# Electron affinity of ZnSiN2 (Pna2_1) as a function of thickness of a film with (010) faces

Calculations with Quantum ESPRESSO at the PBE level are used to find the thickness of a film with (010) faces at which ZnSiN2 (Pna2_1) has an electron affinity of 3.75 eV ± 0.01 eV. The permitted settings are 6.3, 9.5, 12.6 and 15.8 Å. No other values can be requested.

The search starts at 15.8 Å, which gives 3.55 eV. Result of the first run, at an extreme setting: too low. Settings on one side are therefore excluded, and 12.6 Å is run next. It gives 3.59 eV. The change was in the right direction but short of the target. At 9.5 Å, the result is 3.65 eV. The previous step was too small. Going further, to 6.3 Å, gives 3.75 eV. This is within the tolerance, and the search ends.